We look for the share of W replaced by Mn at which CoWP (Pnma) has a net spin moment per atom of 0.461 μB. A result within 0.050 μB of this counts as a match. All runs use PBE in VASP. The settings available to us are limited to 25, 50, 75 and 100 %, so the search has to stay within these values.

The first run, at 50 %, gives 0.571 μB. The result is higher than we want, but one run cannot tell us the direction to take. We therefore make a second run at 75 %, which gives 0.842 μB. That step moved us away from the target. So we turn around and try 25 %, on the other side, which gives 0.319 μB. Here no available setting gives the target. The neighbouring settings 25 % and 50 % give results on either side of 0.461 μB, yet both fall outside the tolerance. The nearest result comes from 50 %, which gives 0.571 μB. If we draw a straight line between the two results, it meets the target at about 39 %.